This search looks for a crystal with an ionisation energy of 4.98 eV, within 0.10 eV, among 16 films with (100) faces. Each candidate in turn gets a PBE calculation in Quantum ESPRESSO 7.5.

Earlier calculations provide the following values of the band gap for the candidates.

```
candidate        crystal structure                    film  band gap (eV)
Zn5TeSe2S2(100)              I-4m2                   4.0 Å          1.783
WO3(100)                    P4/ncc                   5.3 Å          2.706
Ti2O3(100)                    Pnma                   3.9 Å          0.499
InBiO3(100)                   Pnma                  12.2 Å          1.976
In5As4P(100)                 I-4m2                   4.3 Å          1.440
BaLaGaO4(100)                 I4mm                   4.0 Å          2.552
Te5Se(100)                      P2                  17.4 Å          0.398
AlGa4P5(100)                     –  9 Å, Ga at the surface          1.212
Mg3PN(100)                    Pnma                   5.9 Å          1.336
GaIn2N3(100)                Cmc2_1                  15.6 Å          0.414
InTe(100)                   I4/mcm                   4.3 Å          0.613
ZrO2(100)                 P4_2/mnm                  12.3 Å          3.688
KMgAs(100)                  P4/nmm                   9.2 Å          0.900
Cu3I2Br(100)                  Imm2                   8.5 Å          1.477
MgSiO3(100)                   C2/m                  10.4 Å          3.134
YTeF(100)                   P4/nmm                  12.2 Å          0.910
```

For films with (100) faces, earlier results indicate that the band gap and the ionisation energy mostly rise together. The search therefore picks candidates by their band gap.

A calculation on WO3(100) opens the search and returns 8.37 eV.

The result lies above the target. We move to a smaller band gap and take GaIn2N3(100) (0.414 eV), which yields 5.17 eV.

Since the value is too high, the next choice is Te5Se(100), with a smaller band gap of 0.398 eV. The calculation returns 5.00 eV.

This meets the target of 4.98 eV, and the search stops after three runs.